Tuning the lattice parameter c of KZr2BiO6 (Pmm2) by varying the pressure

To find the pressure at which KZr2BiO6 (Pmm2) has a lattice parameter c of 4.198 Å (within 0.005 Å), I ran MACE-MPA-0 calculations in MACE. Only 0, 2.5, 5 and 10 GPa are available as settings for the runs.

At 0 GPa, the first calculation gives 4.248 Å. So far the value is too high. The next setting follows from the fact that pressure usually shortens the lattice parameters, which points to 2.5 GPa. Its result is 4.220 Å. A straight line through the last two runs reaches the target at about 4.5 GPa. The nearest available setting is 5 GPa, which gives 4.196 Å. This is close enough to 4.198 Å, and the search ends after three runs.